The volume per atom of BN (zinc blende) as a function of pressure

The target is a volume per atom of 5.75 Å³ for BN (zinc blende), within 0.01 Å³. We calculate with MS2 in GPAW 26.7.0 to locate the pressure that gives it. Runs are available at 0, 1.5, 3 and 6 GPa and at no other setting.

The first run, at 0 GPa, gives 5.84 Å³. The value so far is too high. Since pressure lowers the volume per atom, the search moves to 1.5 GPa, which gives 5.81 Å³. The value moves toward the target without reaching it, so the next run goes further, to 3 GPa, and yields 5.79 Å³. A straight line through the last two runs reaches the target at about 6.0 GPa. The nearest available setting, 6 GPa, gives 5.75 Å³. The result lies within the tolerance, which ends the search after four runs.

We collect all runs in the following table, in the order in which they are made.

```
pressure (GPa)  volume per atom (Å³)
0                               5.84
1.5                             5.81
3                               5.79
6                               5.75
```